# A search over thickness of a film with (111) faces for a target mean nearest-neighbour distance of W (bcc)

We determine the thickness of a film with (111) faces for which the mean nearest-neighbour distance of W (bcc) equals 2.6613 Å within 0.0030 Å, and we do so by running EAM calculations in LAMMPS 22 Jul 2025. Only the settings 3.6, 7.3, 10.9 and 14.6 Å are open to us for calculations.

The search starts at 10.9 Å, where the result is 2.6697 Å.

This is too high, and one run does not show which way to move, so we make a second run at 14.6 Å. It gives 2.6810 Å.

The last step goes in the wrong direction, so we try 7.3 Å, on the other side. This gives 2.6630 Å.

The search stops here, with three runs in total, because this value matches 2.6613 Å closely enough.